The aim is to find, among 8 crystals of space group R-3, a crystal whose band gap is 4.125 eV to within 0.100 eV. Candidates are calculated one after another using TASK in GPAW. The crystal structures had been relaxed beforehand with r2SCAN.

The mean atomic mass of each candidate is already known and is listed below.

| candidate | mean atomic mass (u) |
|---|---|
| Lu4Ti3O12 | 54 |
| NiSnO3 | 45 |
| MnSnO3 | 44 |
| AgSbO3 | 56 |
| CaSnO3 | 41 |
| AgPO3 | 37 |
| Te | 128 |
| AgNbO3 | 50 |

The selection is guided by a trend seen in earlier results for crystals of space group R-3: those with a higher mean atomic mass tend to have a smaller band gap.

Calculation begins with CaSnO3, which gives 4.883 eV.

Being too high, the last result points to a higher mean atomic mass. AgSbO3, with 56 u, is calculated next and gives 1.408 eV.

On a linear estimate from the last two results, a mean atomic mass of roughly 44 u is required. The nearest remaining candidate is MnSnO3, at 44 u, which yields 1.890 eV.

The search ends without a match. Based on the results so far and the rule guiding the search, the wanted crystal should have a mean atomic mass between 41 u and 44 u, yet none of the untried candidates falls in that range. The closest result was that of CaSnO3, at 4.883 eV.